# Pressure as a control on the lattice parameter a of In2SeS (P-6m2)

Calculations with PBE+D3(BJ) in Quantum ESPRESSO are used to determine the pressure at which In2SeS (P-6m2) has a lattice parameter a of 3.952 Å, to within 0.002 Å. No settings other than 0, 0.5, 1 and 1.5 GPa were considered in the runs.

A first calculation at 1.5 GPa gives a value of 3.925 Å.
The current value is too low, and the physics offers a clear guide here: pressure usually shortens the lattice parameters. Following this, the search turns to 0.5 GPa, where the value is 3.952 Å.
The value falls within the tolerance, and the search stops here, having used two runs.